Among 11 films that contain indium, we seek one whose surface energy is 0.825 J/m² within 0.040 J/m², calculating candidates one by one with PET-MAD-S 1.6 in UPET.

The table below lists the mean nearest-neighbour distance of each candidate, taken from calculations carried out previously.

```
candidate           crystal structure    film  mean nearest-neighbour distance (Å)
In5As3P2(11-20)                   R3m   4.3 Å                                 2.54
Al2InAsP2(11-20)                 P3m1   8.0 Å                                 2.39
GaIn2As3(11-20)                  P3m1   4.2 Å                                 2.50
YScInN3(010)                     Imm2   4.7 Å                                 2.25
GaInN2(010)                        Cm   8.4 Å                                 1.96
In2AsP(11-20)                     R3m   4.2 Å                                 2.53
Ga5InAs6(010)                      Cm  12.2 Å                                 2.45
Ga2InSb2As(11-20)                P3m1   8.6 Å                                 2.59
Al3In2SbAs4(11-20)                R3m   6.3 Å                                 2.49
Sc5InN6(100)                     C2/m   4.8 Å                                 2.12
GaIn2BiSb2(010)                  Imm2   6.9 Å                                 2.78
```

Earlier results for films that contain indium show that those with a larger mean nearest-neighbour distance mostly have a lower surface energy, and this guides the choice of candidate.

We begin with In5As3P2(11-20), which gives 0.523 J/m². The value lies below the target, and Ga5InAs6(010), whose mean nearest-neighbour distance of 2.45 Å is smaller, is tried next. The result is 0.639 J/m². A linear estimate places the target at a mean nearest-neighbour distance of about 2.31 Å, and the remaining candidate nearest to it is YScInN3(010), whose mean nearest-neighbour distance is 2.25 Å. Its result is 1.052 J/m². A straight line through the last two results puts the target at a mean nearest-neighbour distance of about 2.36 Å. Of the remaining candidates, Al2InAsP2(11-20) comes nearest (2.39 Å), and it gives 0.810 J/m². The target of 0.825 J/m² is matched to within the tolerance, and the search among the crystals stops here.